Which of 9 crystals that contain lithium has a formation energy of −2.215 eV/atom, within 0.070 eV/atom? The formation energy is calculated with r2SCAN in VASP 6.6.1, one candidate at a time. The table gives the mean nearest-neighbour distance of every candidate from earlier calculations.

| candidate | mean nearest-neighbour distance (Å) |
|---|---|
| LiGaO2 (Pna2_1) | 1.8802 |
| LiCd (Fd-3m) | 2.8875 |
| LiRhO2 (R-3m) | 2.0906 |
| LiZnAs (half-Heusler) | 2.5577 |
| Li3Ge2 (P4/mbm) | 2.6045 |
| LiTaTeO6 (Imma) | 1.9876 |
| LiBiS2 (P4/mmm) | 2.7125 |
| LiAg2Sn (P4_2/mmc) | 2.7942 |
| LiScSe2 (I4_1/amd) | 2.6939 |

Among crystals that contain lithium, those with a larger mean nearest-neighbour distance have mostly had a higher formation energy in earlier results, and the search uses this. First candidate: LiTaTeO6. Its formation energy comes out as −2.049 eV/atom. Too high. Next is a crystal with a smaller mean nearest-neighbour distance: LiGaO2, at 1.8802 Å. It gives −2.252 eV/atom. This is within the tolerance, and the search stops at this crystal after two runs.